Finding the biaxial strain in the (0001) plane that gives GaS (P6_3/mmc) the wanted band gap

Goal: find the biaxial strain in the (0001) plane at which GaS (P6_3/mmc) has a band gap of 0.96 eV, give or take 0.03 eV. Method: PBE+D3(BJ) in the unnamed plane-wave code. For this check, the available settings are -1.5, 0, +1.5 and +3 %, so the answer has to come from one of those.

Starting at -1.5 % gives 1.67 eV. First run: an extreme setting, and the value is too high. There is nothing further out in that direction, so the search moves the other way. +1.5 % gives 1.30 eV.

A linear estimate gives about +4.3 %. The closest available setting is +3 %, with 0.97 eV. Close enough to the target of 0.96 eV. Done after three runs.

Below is the full list of runs, in the order I made them.

| strain (%) | band gap (eV) |
|---|---|
| -1.5 | 1.67 |
| 1.5 | 1.30 |
| 3 | 0.97 |